**Lattice parameter b of HfC (rock salt) as a function of share of Hf replaced by Nb**

For HfC (rock salt), the share of Hf replaced by Nb is sought at which the lattice parameter b equals 3.22 Å, within 0.01 Å. Calculations with PET-OMat-S, carried out in UPET, provide the answer. The available settings are restricted to 0, 33.3, 66.7 and 100 %, and no intermediate values can be computed.

The first run, at 100 %, gives 3.19 Å. The first run used a setting at one end of the available range, and its result was too low. Only settings on one side therefore remain, and the next run uses 66.7 %, which gives 3.22 Å. The deviation from the target is within the tolerance, and the search ends here.